## Search over pressure for a chosen volume per atom of SeS (P2)

For SeS (P2), the pressure is sought at which the volume per atom comes to 20.80 Å³ (within 0.20 Å³). Calculations with PBE+D3(BJ) in GPAW were used for this. The available settings are limited to 0, 1.5, 3 and 4.5 GPa.

At 0 GPa, a value of 23.69 Å³ is obtained. The value so far is too high. Since pressure lowers the volume per atom, the next run uses 1.5 GPa, which gives 21.93 Å³. The linear estimate based on the last two points is about 2.5 GPa. Since 3 GPa is the nearest setting that can be used, it was run next and yields 20.86 Å³. This falls within the tolerance, so the search is complete after three runs.